Among 10 crystals that contain tantalum, we look for one with a density of states near the Fermi level of 0.427 states/eV per atom, within 0.040 states/eV per atom. Each candidate is calculated in turn with PBE in GPAW.

The candidates and their mean nearest-neighbour distances, as found in earlier calculations, are these:

```json
[
  {"candidate": "TaCo2Rh (P4/mmm)", "mean nearest-neighbour distance (Å)": 2.63},
  {"candidate": "ZrTa2C3 (P-3m1)", "mean nearest-neighbour distance (Å)": 2.26},
  {"candidate": "TiTaMo2 (P2/m)", "mean nearest-neighbour distance (Å)": 2.73},
  {"candidate": "Ta2Mo (I4/mmm)", "mean nearest-neighbour distance (Å)": 2.78},
  {"candidate": "ZrTaVSi6 (P2)", "mean nearest-neighbour distance (Å)": 2.56},
  {"candidate": "Ta2NbAl6 (C222)", "mean nearest-neighbour distance (Å)": 2.72},
  {"candidate": "TaV4 (C2/m)", "mean nearest-neighbour distance (Å)": 2.56},
  {"candidate": "TaSnPbC (P3m1)", "mean nearest-neighbour distance (Å)": 2.34},
  {"candidate": "TaWSiN (Pmm2)", "mean nearest-neighbour distance (Å)": 2.31},
  {"candidate": "TaSnS2 (P6_3/mmc)", "mean nearest-neighbour distance (Å)": 2.58}
]
```

Among crystals that contain tantalum, a larger mean nearest-neighbour distance has mostly gone with a higher density of states near the Fermi level in earlier results, and the search uses this.

We begin with TiTaMo2. Its density of states near the Fermi level comes out as 1.176 states/eV per atom. Too high. The next candidate should have a smaller mean nearest-neighbour distance, so we take TaWSiN (2.31 Å). Its result is 0.382 states/eV per atom. A straight line through the last two results puts the target at a mean nearest-neighbour distance of about 2.33 Å. Of the remaining candidates, TaSnPbC comes nearest, with 2.34 Å, and it gives 0.627 states/eV per atom. No crystal meeting the condition was found in three runs. Taken together with the guiding rule, the results narrow the wanted mean nearest-neighbour distance to the interval between 2.31 Å and 2.34 Å. The untried candidates all lie outside it, so the search ends. The closest value obtained was 0.382 states/eV per atom, for TaWSiN.